The aim was to find the biaxial strain in the (001) plane at which the mean nearest-neighbour distance of Si2GeN4 (P2_1/m) reached 1.770 Å, within 0.001 Å. This was determined by calculations with GFN1-xTB in tblite 0.8.0. At no setting other than -0.8, 0, +0.8 and +1.6 % was a run possible.

The run at 0 % came first and gave 1.774 Å.

-0.8 % was tried next and gave 1.770 Å. It had been chosen because the value was too high and because stretching a crystal usually moves its atoms apart. The result lay within the tolerance around the target of 1.770 Å, so no further run was made.